Biaxial strain in the (001) plane needed to reach a target density of states near the Fermi level in VW (Cmmm)

For VW (Cmmm), the question is which biaxial strain in the (001) plane gives a density of states near the Fermi level of 0.908 states/eV per atom, within 0.003 states/eV per atom. Calculations with PBE, run in VASP, are used to answer it. Calculations are available only at the following settings: -4.5, -3, -1.5 and 0 %.

A first calculation at 0 % yields 0.917 states/eV per atom. The search began at one boundary of the settings, where the value proved too high. Moving to the only side left, it tries -3 % and finds 0.859 states/eV per atom. The results at -3 % and 0 % bracket the target. A run at -1.5 %, in between, gives 0.909 states/eV per atom. Since this lies within the tolerance, the search is finished. Between the calculated points, an interpolation places exactly 0.908 states/eV per atom at roughly -1.53 %.

All runs discussed so far are collected in the following table, in the order they were made.

| strain (%) | DOS within 0.2 eV of the Fermi level (states/eV per atom) |
|---|---|
| 0 | 0.917 |
| -3 | 0.859 |
| -1.5 | 0.909 |